The transverse speed of sound of crystals of space group I4mm: a targeted screening

This search looks among 14 crystals of space group I4mm for one whose transverse speed of sound is 4.163 km/s within 0.100 km/s, calculating candidates one by one with MACE-MPA-0 in MACE 0.3.16. Values of the mean nearest-neighbour distance from earlier calculations are available for all candidates and appear in the table that follows.

| candidate | mean nearest-neighbour distance (Å) |
|---|---|
| BaSrIrO4 | 2.190 |
| CoNiCu | 2.475 |
| HfTi2CN2 | 2.100 |
| Hf3VCN3 | 2.222 |
| ZrNbPb2O6 | 2.106 |
| LaInRh2Pb | 2.801 |
| Ca4AsPO | 2.567 |
| TiAlCo | 2.519 |
| ZrTi2N2O | 2.117 |
| CoNiMoSi6 | 2.341 |
| CoNiMo | 2.536 |
| WSiGe | 2.624 |
| CaLaAlO4 | 2.061 |
| ZrTaCu | 2.786 |

For crystals of space group I4mm, earlier results indicate that the transverse speed of sound is mostly lower where the mean nearest-neighbour distance is larger, and the search made use of this.

We begin with ZrNbPb2O6, which gives 1.891 km/s. This is too low, so a crystal with a smaller mean nearest-neighbour distance comes next: CaLaAlO4, whose mean nearest-neighbour distance is 2.061 Å. It gives 4.108 km/s. Since this result lies within the tolerance, the crystal is the one sought, and no further candidates were needed.